We look for the biaxial strain in the (001) plane that brings the strain normal to the plane of YSc2InN4 (Pmm2) to -0.5 %, within 0.1 %, using PBEsol calculations in Quantum ESPRESSO. Each candidate setting must come from this list: -2, -1, +1 and +2 %.

The search opens at -2 % with a result of 1.2 %. The value so far is too high. Since a crystal that is stretched in a plane usually gets thinner across it, the next run moves to +1 %, which gives -0.5 %. That is within the tolerance, so the search stops here.